## Thickness of a film with (11-20) faces and the density of states near the Fermi level of Zr2S (CdI2 type)

The thickness of a film with (11-20) faces is sought at which the density of states near the Fermi level of Zr2S (CdI2 type) comes to 0.735 states/eV per atom, to within 0.050 states/eV per atom. Runs use r2SCAN+SOC with the unnamed plane-wave code. The answer is limited to the computed settings, which are 3.5, 7, 10.6 and 14.1 Å.

Starting at 7 Å, the run gives 0.910 states/eV per atom. The value lies above the target, and a probe at 10.6 Å follows to find the direction. It returns 0.727 states/eV per atom. With this run the target of 0.735 states/eV per atom is reached within the tolerance, after two runs in all.